Among 12 crystals of space group C2/c, we look for one whose band gap comes to 2.605 eV, with a tolerance of 0.100 eV. We compute the band gap candidate by candidate, using PBEsol in VASP. Each candidate's formation energy is known from earlier calculations. The values are as follows.

| candidate | formation energy (eV/atom) |
|---|---|
| Ba2ZnO3 | -2.335 |
| CaGeSnO5 | -2.198 |
| CoPd3 | 0.049 |
| LiAuO2 | -0.947 |
| Pb2TeS5 | -0.140 |
| FeCo3 | 0.029 |
| SrTe2C2N2 | -0.113 |
| YSc2In2N5 | -1.122 |
| YScAlN3 | -1.581 |
| SnSeO4 | -0.847 |
| NaSbO2 | -1.569 |
| HfNb2CN2 | -1.286 |

Earlier results for crystals of space group C2/c show that those with a higher formation energy mostly have a smaller band gap. I use this to guide the choice. The first candidate is LiAuO2, and its band gap is 1.206 eV. This is below the target, so we pick a crystal with a lower formation energy next: CaGeSnO5, with a formation energy of -2.198 eV/atom. It gives 2.634 eV. The result falls within the tolerance, so this is the crystal the search is after.